We have 10 crystals that contain phosphorus and want one with a Debye temperature of 255.2 K, give or take 4.0 K. Each candidate gets its own PET-OMAD-S calculation in UPET. The table below shows the volume per atom of every candidate, taken from earlier calculations.

```
candidate,structure,volume per atom (Å³)
CdHgP4,F222,21.8
In8AsP7,Fmm2,25.7
AlGa7As5P3,Cm,21.7
InPd2P,Pmn2_1,16.4
ScCdPS,R3m,24.9
Ga3SbP2,P3m1,22.7
In2AsP,Pmn2_1,26.8
Cu3PS4,Pm,17.0
CaZn2P2,P-3m1,18.5
In3SbP2,I-4m2,28.2
```

Among crystals that contain phosphorus, a larger volume per atom mostly goes with a lower Debye temperature, according to earlier results. The search uses this to pick its next candidate. The search starts with Ga3SbP2. Its Debye temperature is 318.7 K. Too high. We turn to In2AsP, whose volume per atom is larger at 26.8 Å³, and obtain 253.8 K. That matches the target of 255.2 K, and the search ends after two runs.